Here there are 11 selenium-doped crystals, and the goal is the one whose substitution energy comes to 4.71 eV, within 0.20 eV. Each candidate is calculated separately with r2SCAN, using VASP 6.6.1. To start with, this is the change in volume per atom of each candidate from earlier calculations:

```
candidate   crystal structure                      defect  change in volume (%)
KBr                 CsCl type  Se-doped, cell of 32 atoms                  0.24
Hg3S2Cl2                I2_13  Se-doped, cell of 28 atoms                  0.59
LiNbO3                    R3c  Se-doped, cell of 40 atoms                  2.53
LiMgP            half-Heusler  Se-doped, cell of 48 atoms                  0.46
TaSnS2               P6_3/mmc  Se-doped, cell of 32 atoms                  0.76
GaInN2                    R3m  Se-doped, cell of 28 atoms                  5.74
AlIn2Sb2As               P3m1  Se-doped, cell of 24 atoms                 -0.61
Nb2CS                P6_3/mmc  Se-doped, cell of 32 atoms                  0.89
NaCl                rock salt  Se-doped, cell of 32 atoms                  1.84
CoAsS                   P2_13  Se-doped, cell of 24 atoms                  0.57
SrSiO3                    P-1  Se-doped, cell of 30 atoms                  8.56
```

For selenium-doped crystals, earlier results show that the change in volume per atom and the substitution energy mostly rise together, with a larger change in volume per atom going along with a higher substitution energy, and that guides the search.

The first calculation is for Se-doped Nb2CS, and the result is 0.79 eV.

We're below the target, so we pick Se-doped GaInN2, whose change in volume per atom of 5.74 % is larger. That gives 2.06 eV.

The value is too low. The next choice is therefore Se-doped SrSiO3, which has a larger change in volume per atom of 8.56 %, and its result is 4.81 eV.

So this is the crystal we were looking for.